The target is a Young's modulus of 164.9 GPa, with a tolerance of 10.0 GPa. We compute candidates from 10 crystals that contain titanium one after the other, using PET-OMat-S in UPET 0.3.1.

Before the search starts, we list the formation energy of each candidate from earlier calculations.

| candidate | structure | formation energy (eV/atom) |
|---|---|---|
| CaTiCuH6 | F-43m | -0.0579 |
| TiNi6Ir2Si3 | Pm | -0.5263 |
| HfTi2CN2 | I4/mmm | -1.4750 |
| TiPtRuW | P4mm | -0.3153 |
| TiAlCoMo | F-43m | -0.0169 |
| TiIrWMo | F-43m | -0.3277 |
| ZrTiNiSi3 | Amm2 | -0.5369 |
| HfTiVN3 | Imm2 | -1.5229 |
| Hf2TiTaN4 | Cmmm | -1.5765 |
| TiIn6W | C2/m | 0.2572 |

Among crystals that contain titanium, a higher formation energy has mostly gone together with a lower Young's modulus in earlier results, and the search makes use of this.

We start with CaTiCuH6. The calculation gives 64.1 GPa. To raise the result, we pick ZrTiNiSi3, whose formation energy is lower at -0.5369 eV/atom. The calculation gives 158.6 GPa. This crystal is the one the search looks for, and the search ends after two runs.